Searching crystals that contain carbon for a target formation energy

We search 13 crystals that contain carbon for a formation energy of -0.37 eV/atom within 0.06 eV/atom, computing one candidate at a time with PET-OMat-S in UPET.

We start from known values. The next table gives the mean nearest-neighbour distance of each candidate from earlier work.

```
candidate     structure  mean nearest-neighbour distance (Å)
SiC         zinc blende                                 1.89
HfNb2CN2           Immm                                 2.21
CdHgC2S6            R-3                                 1.92
ZrHfSiC          P4/mmm                                 2.52
GeSnC              Imm2                                 2.19
Si5SnC2           P-42m                                 2.11
HfNb5CN5           P4mm                                 2.19
TaWC               P3m1                                 2.15
InSiCN             P3m1                                 1.91
Si5Ge2PbC4         Pmm2                                 2.07
TiNb2CN2          P-3m1                                 2.17
ZrHfNbCN2        P4/mmm                                 2.24
WC             wurtzite                                 2.00
```

We pick candidates with a simple rule that holds for crystals that contain carbon: a larger mean nearest-neighbour distance usually comes with a lower formation energy. First you compute Si5SnC2 and get 0.38 eV/atom. To bring the value down, you take ZrHfNbCN2, with a larger mean nearest-neighbour distance (2.24 Å), and obtain -1.29 eV/atom. A linear estimate from the last two results points to a mean nearest-neighbour distance near 2.17 Å. The closest remaining candidate is TiNb2CN2 (2.17 Å), which yields -1.08 eV/atom. Too low, so you choose TaWC, whose mean nearest-neighbour distance is smaller at 2.15 Å. The calculation gives -0.36 eV/atom. The value is close enough to -0.37 eV/atom, so this crystal is the answer.